The biaxial strain in the (0001) plane needed for a set in-plane stress of GaAs (wurtzite)

Runs with GFN1-xTB in tblite are to find the biaxial strain in the (0001) plane at which the in-plane stress of GaAs (wurtzite) is 3.1 GPa, within 0.4 GPa. Settings other than -3, -1.5, +1.5 and +3 % cannot be run.

Start at -3 %, giving -4.3 GPa. The result so far is too low, and more stretching needs more tensile stress. -1.5 % is therefore next and gives -2.0 GPa.

A straight line through the last two runs reaches the target near +1.8 %. The nearest available setting is +1.5 %, which gives 1.8 GPa. The last two points, joined by a straight line, give about +2.5 %. Closest available is +3 %, giving 3.3 GPa. The target of 3.1 GPa is met within tolerance, so the search stops here.